In5SbP4 (I-4m2): determination of the strain along [001] under uniaxial stress required for a specified volume per atom

We require the strain along [001] under uniaxial stress that brings the volume per atom of In5SbP4 (I-4m2) to 27.527 Å³ (tolerance 0.010 Å³). Runs were made with VASP 6.6.1 at the r2SCAN level. Runs are limited to -1.5, -0.75, 0, +0.75 and +1.5 %, and no intermediate settings are available.

A first calculation at 0 % yields 27.459 Å³. The value so far is too low. Since stretching a crystal usually gives it more volume, the next setting is +0.75 %, on the side this indicates. It gives 27.522 Å³. That lies within tolerance, and no further runs are needed.